For RbC8 (P6/mmm), we looked for the thickness of a film with (10-10) faces at which the work function was 3.325 eV, give or take 0.002 eV. We ran LDA in Quantum ESPRESSO at one setting after another. We restricted ourselves to 4.3, 8.5, 12.8 and 17.1 Å, because no calculations could be carried out at any other setting.

We started at 4.3 Å and got 4.408 eV. We had started at one end of the range, and the result there was already too high. Because no setting lay further out on that side, the search could only continue in the other direction. The next run used 8.5 Å and returned 3.330 eV. That step was in the right direction but too short, so we continued to 12.8 Å. It gave 3.326 eV. The value lay within the tolerance, and the search was complete after three runs.